Tuning the electronic permittivity of SiO2 (P3_121) by share of Si replaced by Ti

This page records a search for the share of Si replaced by Ti that brings the electronic permittivity of SiO2 (P3_121) to 3.688 (tolerance 0.060), using PBE as implemented in VASP. Only the following settings can be computed: 0, 33.3, 66.7 and 100 %.

The search begins at 0 %, where the result is 2.418. The value from the first run, taken at an end of the range, was too low. Since the search cannot go further in that direction, it proceeds to 33.3 %, where the value is 2.830. Continuing beyond the last setting to 66.7 % gives 3.209, as the previous step had not gone far enough. The last step went in the right direction but not far enough, so the next run is at 100 %, which gives 3.657. The result is within the tolerance, so no further runs are needed. The search required four runs in total.

The table below lists each run described above, in the sequence in which it was performed.

```
share replaced (%)  electronic relative permittivity
0                                              2.418
33.3                                           2.830
66.7                                           3.209
100                                            3.657
```